The minimum direct gap of crystals that contain aluminium: looking for a target value

The target is a minimum direct gap of 1.567 eV, within 0.070 eV, among 9 crystals that contain aluminium. Calculations with LDA in VASP 6.6.1 were done for one candidate at a time. The crystal structures had already been relaxed with PBE+D3(BJ) before these calculations were done.

The following table lists the known mean atomic mass of each candidate.

| candidate | structure | mean atomic mass (u) |
|---|---|---|
| ZnAl2P2I2 | Fmm2 | 62.16 |
| AlB5N6 | Amm2 | 13.76 |
| Al4TeSeS2 | P3m1 | 47.33 |
| Al3Ga5Se6S2 | P3m1 | 60.47 |
| AlB3N4 | Pmm2 | 14.43 |
| Al2GaInTeSe3 | Cm | 75.38 |
| AlGaTe2 | P3m1 | 87.98 |
| AlAuCl4 | C2/m | 60.96 |
| AlB3N4 | P-6m2 | 14.43 |

For crystals that contain aluminium, earlier results suggest that a higher mean atomic mass usually goes with a smaller minimum direct gap. This trend helped to decide which candidate to try next. I began with AlGaTe2, which gives 0.819 eV. The result falls short of the target, so AlAuCl4 was chosen for its lower mean atomic mass (60.96 u). It gives 1.649 eV. Based on a straight line through the last two results, the mean atomic mass needed is about 63.63 u. The closest remaining candidate is ZnAl2P2I2 (62.16 u), giving 1.252 eV. The closest result obtained was 1.649 eV, for AlAuCl4. According to the trend in the results and the guiding rule, a mean atomic mass between 60.96 u and 62.16 u would be needed, but no candidate left to try had a value in that range, and so the search was brought to an end at this point.